## Finding the shear strain between [010] and [100] that gives ZrHf3O8 (Amm2) a chosen band gap

Our task is to find the shear strain between [010] and [100] for which the band gap of ZrHf3O8 (Amm2) comes to 4.205 eV, allowing a deviation of 0.010 eV. The calculations are done with PBE in CP2K 2026.2. Keep in mind that the search is limited to the settings 0, +1.8, +3.6 and +5.4 %, because runs can only be carried out at these.

At 0 %, the starting point, the calculation yields 4.471 eV. We started at the edge of the range of settings. That result was too high, which left only the settings on one side as candidates. Of these, +3.6 % came next, with a result of 4.337 eV. The last step went the right way, but not far enough, so we go further, to +5.4 %. This gives 4.204 eV. The value is within the tolerance, which completes the search after three runs.